Calculations with TPSS in VASP are performed on one candidate at a time to find which of 11 crystals of space group P6/mmm has a density of 7.0 g/cm³, within 0.3 g/cm³.

The table below lists the known mean atomic mass of each candidate.

| candidate | mean atomic mass (u) |
|---|---|
| RhPb | 155.06 |
| In | 114.82 |
| HfPt6Si6 | 116.73 |
| HfB2 | 66.70 |
| CaGa2 | 59.84 |
| TlAs2 | 118.07 |
| YMn6Ge6 | 65.72 |
| BaC2 | 53.78 |
| YMn6Sn6 | 86.98 |
| BaAu2 | 177.09 |
| BaSi2 | 64.50 |

In earlier results for crystals of space group P6/mmm, crystals with a higher mean atomic mass were mostly found to have a higher density, and this was taken into account in choosing the next candidate.

A value of 11.3 g/cm³ is found for the first candidate, HfB2.

This result is too high, so a crystal with a lower mean atomic mass is taken next: BaC2, with a mean atomic mass of 53.78 u. It gives 7.2 g/cm³.

This crystal meets the target within the tolerance and is thus the one being looked for.